At which strain along [0001] under uniaxial stress the volume per atom of MoP (WC type) reaches 14.204 Å³, within 0.006 Å³, is determined below by a series of PBEsol calculations in GPAW 26.7.0. The available runs are restricted to the settings -0.8, 0, +0.8 and +1.6 %.

The initial run is made at 0 % and gives 14.161 Å³. It is known that stretching a crystal usually gives it more volume. With the present value too low, the appropriate next setting is +0.8 %, and it gives 14.200 Å³. With this result the target of 14.204 Å³ is met within the tolerance, and the search ends.